Control of band gap in MgZnO2 (P4/mmm) by biaxial strain in the (001) plane

At which biaxial strain in the (001) plane does the band gap of MgZnO2 (P4/mmm) come to 1.983 eV, within 0.020 eV? Calculations with r2SCAN, performed in GPAW 26.7.0, are used to answer this. Calculations are available only at the following settings: 0, +1, +2 and +3 %.

The first run, at 0 %, gives 2.316 eV. With the first run at the limit of the range giving too high a value, the remaining settings all lie on one side of it. Of these, +2 % is taken next. The result is 2.086 eV. From a straight line through the previous two points, the target should be reached at roughly +2.9 %. The next run, at +3 %, gives 1.987 eV. The result agrees with the target of 1.983 eV within the tolerance, so no further runs are needed.

The table below lists each run described above, in the order performed.

<table>
<tr><th>strain (%)</th><th>band gap (eV)</th></tr>
<tr><td>0</td><td>2.316</td></tr>
<tr><td>2</td><td>2.086</td></tr>
<tr><td>3</td><td>1.987</td></tr>
</table>